Tuning the density of Zn2HgSn3P6 (P-4m2) by adjusting the biaxial strain in the (110) plane

Calculations with PW91, run in SIESTA, are used to find the biaxial strain in the (110) plane that brings the density of Zn2HgSn3P6 (P-4m2) to 4.96 g/cm³, allowing 0.01 g/cm³ either way. Any answer has to come from a short list, since runs are available at -2, -1, 0, +1 and +2 % and nowhere in between.

The opening run is made at +1 % and returns 4.86 g/cm³.

Because stretching a crystal usually lowers its density, a value that is too low points towards 0 %. Running that setting yields 4.91 g/cm³.

On a straight line through the last two points, the target falls at about -1.0 %. The closest setting we can use is -1 %, and it yields 4.96 g/cm³.

This falls within the tolerance of the target, and the search ends after three runs.